Among 11 crystals of space group Cc that contain sulfur, I looked for one with an effective hole mass of 0.479 mₑ (within 0.040 mₑ), calculating candidates one by one with PBEsol in VASP. For each candidate, the minimum direct gap from earlier calculations is as follows.

```
candidate   minimum direct gap (eV)
AgHgPS3                       1.177
Zn4SiS6                       1.605
LiAgCS3                       1.534
Ag2GeS3                       0.322
Au2GeS3                       0.342
Cd4SiS6                       1.427
Si2CSO                        2.756
Zn4SnS6                       1.180
Al2S3                         2.873
Cd2PbS3                       2.002
In2Ag2GeS6                    0.757
```

As a guide, earlier results for crystals of space group Cc that contain sulfur suggest that a larger minimum direct gap usually goes with a larger effective hole mass, and candidates are chosen on that basis.

The first candidate is Si2CSO, with a calculated effective hole mass of 1.634 mₑ.

That is too high, so the next candidate should have a smaller minimum direct gap: In2Ag2GeS6, at 0.757 eV. It gave 0.940 mₑ.

The value is too high. Moving to a smaller minimum direct gap, the next candidate was Ag2GeS3, with 0.322 eV, and it gave 0.236 mₑ.

Draw a straight line through the last two points. It reaches the target at a minimum direct gap of roughly 0.472 eV. Au2GeS3, at 0.342 eV, is the closest match left. It gives 0.366 mₑ.

After four runs, the search has not found a suitable crystal. The results and the guiding rule place the wanted minimum direct gap between 0.342 eV and 0.757 eV, yet no candidate left to try lies in that interval. The nearest value came from Au2GeS3, with 0.366 mₑ.